The question is which share of Hf replaced by Zr brings the mean nearest-neighbour distance of Hf3Se5S (Cm) to 2.6354 Å, within 0.0007 Å. It is answered by PBE+D3(BJ) calculations carried out with the unnamed code. Runs are available at 0, 33.3, 66.7 and 100 % and at no intermediate or further settings.

The run at 66.7 % is the first and gives 2.6299 Å.

Because the value is too low and one point does not give the direction, the next run is at 100 %. The result is 2.6353 Å.

This is within the tolerance, so the search ends after two runs.